### Target electron affinity among films that contain silver

Using PBEsol in Quantum ESPRESSO, I calculate the electron affinity of 11 films that contain silver one at a time until one gives 3.94 eV within 0.06 eV.

For each candidate, the band gap is available from earlier calculations:

```
candidate          crystal structure                    film  band gap (eV)
AgBiTeO(100)                  P4/nmm                   8.1 Å            0.3
Cs2InAgF6(110)                 Fm-3m                  12.7 Å            2.1
LiAgCl2(110)                       –  7 Å, Ag at the surface            2.0
CuAgAs2S2(100)                Pmn2_1                   5.7 Å            1.0
CuAgS(010)                      Pnma                   7.9 Å            1.4
LiAg2BrCl2(11-20)               P3m1                   7.7 Å            2.1
LaAgO2(11-20)                   R-3m                   3.8 Å            2.8
AgHF2(11-20)                    R-3m                   7.4 Å            1.9
TaAgS3(001)                     Pnma                  18.4 Å            0.4
Cu2AgCl3(100)                  I-4m2                   7.5 Å            0.9
Li2AgCl3(010)                   Immm                   7.9 Å            3.0
```

Among films that contain silver, those with a larger band gap have mostly shown a smaller electron affinity in earlier results. I relied on this when selecting candidates.

For CuAgS(010), the first candidate, I get 4.14 eV. Since the value is above the target, I choose AgHF2(11-20), whose band gap is larger at 1.9 eV. Its result is 4.17 eV. Contrary to the rule of thumb, AgHF2(11-20) took the value further from the target. The band gap clearly does not decide everything, and I go on. To bring the value down, I pick Cs2InAgF6(110), with a larger band gap (2.1 eV), and get 3.95 eV. With this result, the search is complete. This is the crystal I was after.